The question is at which pressure the mean nearest-neighbour distance of Ta4VC5 (C2/m) reaches 2.1499 Å, within 0.0007 Å. Calculations with PBE in CP2K answer it. Calculations can be performed at 0, 3, 6 and 9 GPa and at no other setting.

Run 1: 0 GPa. Result: 2.1650 Å. The last result was too high. It follows from physics that pressure usually brings the atoms closer together. The search accordingly proceeds to 6 GPa. The run gives 2.1550 Å.

A linear estimate from the last two runs gives about 9.1 GPa. The closest setting available is 9 GPa. The run there gives 2.1503 Å. This matches the target of 2.1499 Å closely enough. The search ends.